The task was to find, by calculation with PBE in SIESTA, the strain along [0001] under uniaxial stress at which CrSe (wurtzite) has a Fermi velocity of 2.88 ×10⁵ m/s within 0.01 ×10⁵ m/s. I should say that runs are possible at -2, -1, 0, +1 and +2 % and at nothing in between.

The first run was at 0 %, with a result of 2.91 ×10⁵ m/s.
That is too high, and from one run alone it isn't clear which way to go, so the second run was at +1 %. It gave 2.95 ×10⁵ m/s.
Drawing a straight line through the last two results puts the target at roughly -0.8 %. The closest setting I could use was -1 %, and it gave 2.87 ×10⁵ m/s.
This result is close enough to 2.88 ×10⁵ m/s, so no further runs are needed. The search took three runs in total.